Target volume per atom of GaBSbP (P3m1) and the biaxial strain in the (0001) plane that yields it

Calculations with MACE-MPA-0+D3(BJ) in MACE determine at which biaxial strain in the (0001) plane the volume per atom of GaBSbP (P3m1) comes to 19.3 Å³ within 0.1 Å³. The available settings are limited to 0, +1.5, +3 and +4.5 %.

The first run, at +4.5 %, gives 20.7 Å³. We know that stretching a crystal usually gives it more volume. As the present value is too high, the search continues with +1.5 % and obtains 19.7 Å³.

A linear estimate from the last two runs places the target near +0.3 %. We run the closest available setting, 0 %, and obtain 19.3 Å³. This value is within the tolerance, which ends the search.